To find the share of Ge replaced by Si that gives Ge3N4 (P6_3/m) a density of 3.53 g/cm³ (within 0.10 g/cm³), I ran a series of PBE calculations in the unnamed plane-wave code. The set of settings is fixed at 0, 33.3, 66.7, 83.3 and 100 %, and runs outside that set are not possible.

At 66.7 % the result is 3.88 g/cm³. This is too high. One run does not show which direction to move in, so the second run is at 0 %, giving 5.10 g/cm³. Drawing a straight line through the last two points puts the target near 86 %. I used 83.3 %, the closest available setting, and got 3.52 g/cm³. This result is close enough to 3.53 g/cm³, and the search ends after three runs.